Our aim is a uniaxial stress of 0.39 GPa for K3Au3Sb2 (R-3m), within 0.04 GPa, by choosing the strain along [0001] under uniaxial stress. We find the right setting through PET-OMat-S calculations done with UPET 0.3.1. For this question, results are available only for -1.5, -0.75, +0.75 and +1.5 %.

Our starting point is -1.5 %. There the result is -0.44 GPa. We know that more stretching needs more tensile stress. With the current value too low, this points to -0.75 % as the next setting, and the run there gives -0.22 GPa.

Fitting a straight line to the last two points, we expect the target at roughly +1.33 %. The closest available choice, +1.5 %, yields 0.41 GPa. This value is close enough to the target, so the search is finished.

To close, the runs are set out below in the sequence in which they were done.

| strain (%) | uniaxial stress (GPa) |
|---|---|
| -1.5 | -0.44 |
| -0.75 | -0.22 |
| 1.5 | 0.41 |